**Finding the strain along [111] under uniaxial stress that gives AlNi (CsCl type) a wanted uniaxial stress**

We look for the strain along [111] under uniaxial stress that brings the uniaxial stress of AlNi (CsCl type) to −3.297 GPa, allowing a deviation of 0.600 GPa. The runs are PBE calculations carried out in Quantum ESPRESSO 7.5. Calculations are available only at -2, -1, +1 and +2 %, so the answer has to be chosen from among these settings.

At −2 %, the first run gives a value of −6.113 GPa. As the value we have is too low, we use the fact that more stretching needs more tensile stress to decide where to go next. This points to +1 %, for which the calculation gives 2.730 GPa.

The linear estimate from the last two runs is about −1.0 %, so the next run is at the nearest available setting, −1 %. It gives −2.976 GPa. With this result inside the tolerance, the search is finished.